**Finding the share of C replaced by Ge that gives SiC (zinc blende) a target entropy at 298 K**

For SiC (zinc blende), the share of C replaced by Ge is sought at which the entropy at 298 K comes to 24.04 J/(K·mol of atoms) (within 0.60 J/(K·mol of atoms)). Calculations with PBEsol in VASP were used for this. Runs can only be performed at the following settings: 0, 25, 75 and 100 %.

The initial run was done at 75 % and yields 22.39 J/(K·mol of atoms). Because the value lies below the target and the direction is unknown after one run, a run at 25 % followed. It gives 13.83 J/(K·mol of atoms).

The change was in the wrong direction, so the next run was made on the other side, at 100 %. This gives 25.57 J/(K·mol of atoms). The search ends without a match. The settings 75 % and 100 % are neighbours and bracket the target of 24.04 J/(K·mol of atoms), yet both results lie outside the tolerance. 100 % comes closest, giving 25.57 J/(K·mol of atoms), and linear interpolation places the target at about 88 %.